Which pressure puts the Drude plasma energy of CoPtO2 (R-3m) where I want it

I want to find the pressure at which the Drude plasma energy of CoPtO2 (R-3m) reaches 4.65 eV, within 0.01 eV, using PBEsol calculations in VASP. My runs have to be done at one of 0, 1.5, 3, 4.5 and 6 GPa.

Run 1 at 0 GPa: 4.52 eV. My starting point was already at the end of the range, and the result there was too low. That leaves only one direction to go, so the next run was 1.5 GPa, which gave 4.56 eV.

A straight line through the last two runs reaches the target at about 4.9 GPa. The nearest setting available is 4.5 GPa, which gives 4.62 eV. The linear estimate from the last two runs is about 6.0 GPa. I used 6 GPa, the closest setting, and got 4.65 eV. That matches 4.65 eV within tolerance. Done.

I list every run so far below, in the order in which it was made.

```
pressure (GPa)  Drude plasma energy (eV)
0                                   4.52
1.5                                 4.56
4.5                                 4.62
6                                   4.65
```